For La3Pt2 (R-3), we look for the share of Pt replaced by Pd at which the transverse speed of sound comes to 0.799 km/s, within 0.005 km/s. Each run is a calculation with SevenNet-l3i5 in SevenNet. Calculations are available only at the following settings: 33.3, 66.7, 83.3 and 100 %.

At 66.7 %, the first calculation gives 0.788 km/s.

This lies below the target. To learn which way the value moves, we add a run at 83.3 %, and it gives 0.750 km/s.

Moving in that direction made things worse, so we try 33.3 % on the opposite side and obtain 0.811 km/s.

The results for 33.3 % and 66.7 % enclose the target of 0.799 km/s. These two settings are neighbours, so there is nothing in between to try, and neither result lies within the tolerance. The closest result is the one for 66.7 %, namely 0.788 km/s. On a straight line between the two, the target corresponds to roughly 51 %.